**Which of the films that contain cobalt has the density of states near the Fermi level we want**

Let's search 11 films that contain cobalt for one whose density of states near the Fermi level comes to 0.85 states/eV per atom, within 0.02 states/eV per atom, calculating one candidate at a time with PBEsol in the unnamed code. Earlier calculations have the mean nearest-neighbour distance for all the candidates, listed below.

| candidate | crystal structure | film | mean nearest-neighbour distance (Å) |
|---|---|---|---|
| Fe3Co2(001) | I4/mmm | 14.1 Å | 2.403 |
| TiAlCoRu(110) | F-43m | 10.4 Å | 2.481 |
| Ti5Al12Co5Pt8(010) | – | 10 Å, Pt at the surface | 2.455 |
| CoIr2Ru(010) | Cm | 6.7 Å | 2.517 |
| Al13Co6Ni3Ir6Si2(110) | – | 8 Å, Si at the surface | 2.383 |
| Al4CoNiRu2(100) | I4/mmm | 6.2 Å | 2.479 |
| TiAl4Co(010) | – | 10 Å, Al at the surface | 2.512 |
| Ti5Al12Co5Si8(010) | – | 10 Å, Si at the surface | 2.461 |
| Co2Ru5B14(100) | – | 10 Å, Co at the surface | 1.875 |
| Ti5Al12Co5Ge8(010) | – | 10 Å, Ge at the surface | 2.512 |
| Al13Co6Ni3Ag2Ir6(110) | – | 8 Å, Ag at the surface | 2.450 |

We can lean on earlier results here. For films that contain cobalt, a larger mean nearest-neighbour distance mostly comes with a higher density of states near the Fermi level.

Starting with Ti5Al12Co5Pt8(010), we get a density of states near the Fermi level of 0.73 states/eV per atom. The result lies below the target. The next candidate therefore has a larger mean nearest-neighbour distance, namely CoIr2Ru(010) at 2.517 Å, and gives 1.59 states/eV per atom. Drawing a straight line through these two points, the target falls near a mean nearest-neighbour distance of 2.464 Å. Closest among the remaining crystals is Ti5Al12Co5Si8(010) (2.461 Å), which gives 0.63 states/eV per atom. A straight line through the last two results puts the target at a mean nearest-neighbour distance of about 2.474 Å. Of the candidates left, Al4CoNiRu2(100) is nearest, at 2.479 Å, and gives 0.84 states/eV per atom. So the search is over, since this crystal is the one being looked for.